# Which pressure gives HgSiN2 (P3m1) the wanted lattice parameter c

The aim was to find the pressure at which the lattice parameter c of HgSiN2 (P3m1) reached 5.8510 Å, within 0.0030 Å. Calculations with r2SCAN in the unnamed plane-wave code were used. Runs were possible only at 0, 2.5, 5, 7.5 and 10 GPa.

The search started at 0 GPa, which gave 5.9160 Å. It is known that pressure usually shortens the lattice parameters. Because the current value was too high, 5 GPa was chosen next. It gave 5.8799 Å. A straight line through the last two runs reached the target at about 9.0 GPa. The nearest available setting, 10 GPa, gave 5.8491 Å. As this lay within the tolerance, the search stopped here, having used three runs.